The question was at which strain along [111] under uniaxial stress Sc3TiN4 (Pm-3m) would have a volume per atom of 10.956 Å³, to within 0.010 Å³. Calculations with r2SCAN in the unnamed code were used to answer it. Calculations could be done only for the settings 0, +1, +2 and +3 %, and no values between or beyond these were available.

At 0 %, the first calculation gave 10.816 Å³. At this point the value was too low. From physics, stretching a crystal usually gives it more volume. Following this, +1 % was run next and gave 10.886 Å³. A straight line through the last two runs reached the target at about +2.0 %. The nearest available setting was +2 %, which gave 10.958 Å³. The result was within the tolerance, and the search ended here after three runs.

Every calculation mentioned so far is shown in the table below, listed in the order in which it was run.

| strain (%) | volume per atom (Å³) |
|---|---|
| 0 | 10.816 |
| 1 | 10.886 |
| 2 | 10.958 |